# The hunt through crystals that contain molybdenum for a given elastic constant C11

Which of 11 crystals that contain molybdenum has an elastic constant C11 of 158.44 GPa, within 3.00 GPa? To find out, the elastic constant C11 is calculated with rev-vdW-DF2 in VASP, one candidate at a time. Each candidate's volume per atom has been calculated before. The values are as follows.

| candidate | structure | volume per atom (Å³) |
|---|---|---|
| MoSe2 | P6_3/mmc | 20.500 |
| Zn3Mo | Cu3Au type | 14.188 |
| WMo3S8 | P-6m2 | 17.877 |
| WMo3Te6Se2 | P-6m2 | 24.097 |
| MoTe2 | P6_3/mmc | 25.349 |
| WMoTe2S2 | P-6m2 | 21.310 |
| MoS2 | P6_3/mmc | 17.840 |
| WMoSe4 | P-6m2 | 20.552 |
| MoSeS | P3m1 | 18.877 |
| MoTeS | P6_3mc | 21.121 |
| WMoTe2Se2 | P-6m2 | 22.856 |

Earlier results for crystals that contain molybdenum show that those with a larger volume per atom mostly have a lower elastic constant C11. This guides the choice of the next candidate.

1. Calculated first, MoSeS yields an elastic constant C11 of 182.05 GPa.
2. That is too high, so the next candidate should have a larger volume per atom: MoTeS, at 21.121 Å³. It gives 170.95 GPa.
3. The last two results, taken along a straight line, suggest a volume per atom of about 23.650 Å³. Among the remaining candidates, WMo3Te6Se2 with 24.097 Å³ lies closest. Its result is 139.29 GPa.
4. A linear estimate from the last two results points to a volume per atom near 22.297 Å³. The closest remaining candidate is WMoTe2Se2, with 22.856 Å³, and its result is 157.45 GPa.

This is the crystal the search was looking for, found after four runs.